At what pressure does the Fermi velocity of ZrN (rock salt) come to 10.57 ×10⁵ m/s, within 0.02 ×10⁵ m/s? Calculations with LDA in Elk will settle this. The geometry of each crystal comes from an earlier relaxation with PBEsol. The calculations are limited to a fixed set of settings, namely 0, 2.5, 5 and 10 GPa, and no values in between are available.

Starting at 0 GPa, we find 10.41 ×10⁵ m/s. The first run used a setting at one end of the available range, and its value came out too low. Only settings on one side remain, so the next run uses 2.5 GPa. It gives 10.49 ×10⁵ m/s.

The straight line through the two most recent results crosses the target close to 5.0 GPa. So we run at 5 GPa, the nearest setting, and get 10.57 ×10⁵ m/s. That meets the tolerance, and we can stop after three runs.